### Crystals that contain arsenic: looking for a chosen effective electron mass

Here the task is to find, among 12 crystals that contain arsenic, a crystal whose effective electron mass is 0.533 mₑ, with a tolerance of 0.020 mₑ. Each candidate is calculated separately with r2SCAN, running the unnamed code.

Earlier calculations give me the band gap for each candidate, as follows.

| candidate | band gap (eV) |
|---|---|
| GaIn4AsP4 (R3m) | 0.5 |
| ZnCdSn2As2P2 (P1) | 0.5 |
| AlGa2As2P (P3m1) | 1.6 |
| Al2In3As5 (Imm2) | 0.9 |
| In4As3P (Pm) | 0.3 |
| LuScAs2O8 (I-4m2) | 4.7 |
| Zr2SbAs3S12 (Pm) | 1.2 |
| GaIn2AsP2 (Cm) | 0.8 |
| Al2Ga2SbAs2P (P2) | 0.8 |
| InAsO4 (Cmmm) | 0.8 |
| AlGaInAs3 (P6_3mc) | 0.6 |
| Al6Ag2As3PTe4 (Fmm2) | 1.1 |

For crystals that contain arsenic, I know from earlier results that the effective electron mass mostly rises with the band gap. Where I need a larger effective electron mass, I pick a candidate whose band gap is larger.

1. The first candidate is GaIn2AsP2. It gives 0.067 mₑ.
2. The result is too low. The next candidate should have a larger band gap, so I take AlGa2As2P, with 1.6 eV, and obtain 0.095 mₑ.
3. Too low, then. I move to LuScAs2O8, whose band gap is larger at 4.7 eV, and get 0.519 mₑ.

This is close enough to the target of 0.533 mₑ, so I stop here with this crystal after three runs.